A search is made among 10 crystals of two elements for a heat capacity at 300 K of 22.9 J/(K·mol of atoms), within 0.1 J/(K·mol of atoms). One candidate at a time is calculated, with PET-OMAD-S in UPET 0.3.1.

Each candidate's mean atomic mass is known from the start. The values are as follows.

```
candidate     structure  mean atomic mass (u)
AgAu             P4/mmm                   152
ScRu          CsCl type                    73
Ir2P       antifluorite                   138
ReW           CsCl type                   185
PdGe2          fluorite                    84
WSi2             I4/mmm                    80
Cr3Sn             Pm-3n                    69
CuMo3        Cu3Au type                    88
LuPd3        Cu3Au type                   124
AlRh          CsCl type                    65
```

Earlier results for crystals of two elements show that those with a higher mean atomic mass mostly have a higher heat capacity at 300 K. This was used to guide the choice.

The first candidate is PdGe2, with a heat capacity at 300 K of 24.7 J/(K·mol of atoms).

Since the last value exceeds the target, a candidate with a lower mean atomic mass is chosen. AlRh (65 u) gives 22.7 J/(K·mol of atoms).

A linear estimate from the last two results places the target near a mean atomic mass of 67 u. The closest remaining candidate, Cr3Sn at 69 u, gives 22.9 J/(K·mol of atoms).

The crystal sought has been found.